**Finding the pressure that gives ZrHfCN (P4/mmm) the wanted lattice parameter a**

Let's find which pressure brings the lattice parameter a of ZrHfCN (P4/mmm) to 3.232 Å, within 0.001 Å. The calculations use PBEsol in the unnamed plane-wave code. We can only run the calculation at a fixed set of settings, namely 0, 1.5, 3 and 4.5 GPa.

At 0 GPa, the first calculation comes out at 3.244 Å.

The current value is too high. It is known that pressure usually shortens the lattice parameters. Following that, the next setting is 1.5 GPa, with a result of 3.238 Å.

If we draw a straight line through the last two runs, it reaches the target at about 3.0 GPa. The nearest setting we can use is 3 GPa, and that gives 3.232 Å.

Since this is within the tolerance of the target value, there is no need for another run.

To keep track, the table below lists every run so far in the order it was carried out.

```
pressure (GPa)  a (Å)
0               3.244
1.5             3.238
3               3.232
```